Calculations with RPBE in VASP are run on one candidate at a time to find which of 9 crystals that contain gallium has a volume per atom of 31.171 Å³, within 1.000 Å³. Each candidate's mean atomic mass was already known, and these values are collected below.

```json
[
  {"candidate": "GaInSb2 (P-4m2)", "mean atomic mass (u)": 107.02},
  {"candidate": "GaInTe2 (P4/mmm)", "mean atomic mass (u)": 109.94},
  {"candidate": "Ga3BAs4 (P-43m)", "mean atomic mass (u)": 64.96},
  {"candidate": "Cr2GaCo (Heusler)", "mean atomic mass (u)": 58.16},
  {"candidate": "Ga2Pt (antifluorite)", "mean atomic mass (u)": 111.51},
  {"candidate": "GaAlN2 (P3m1)", "mean atomic mass (u)": 31.18},
  {"candidate": "VGaSi2O8 (I-4m2)", "mean atomic mass (u)": 25.40},
  {"candidate": "GaBO3 (R-3c)", "mean atomic mass (u)": 25.71},
  {"candidate": "Al2GaBiSb4 (P-4m2)", "mean atomic mass (u)": 102.46}
]
```

The choice of candidates followed a trend seen in earlier results for crystals that contain gallium, where a higher mean atomic mass mostly comes with a larger volume per atom.

For GaBO3, the first crystal tried, the result is 9.196 Å³. That result is too low, so the next candidate is a crystal with a higher mean atomic mass: Al2GaBiSb4, whose mean atomic mass is 102.46 u. It gives 34.434 Å³. The result is too high. A crystal with a lower mean atomic mass is chosen next, namely Ga3BAs4, with 64.96 u, and the calculation gives 21.556 Å³. The search ended after three runs without a match. Taken together, the results so far and the rule that guided the search point to a crystal with a mean atomic mass between 64.96 u and 102.46 u, but none of the untried candidates falls in that range. The closest result was that of Al2GaBiSb4, at 34.434 Å³.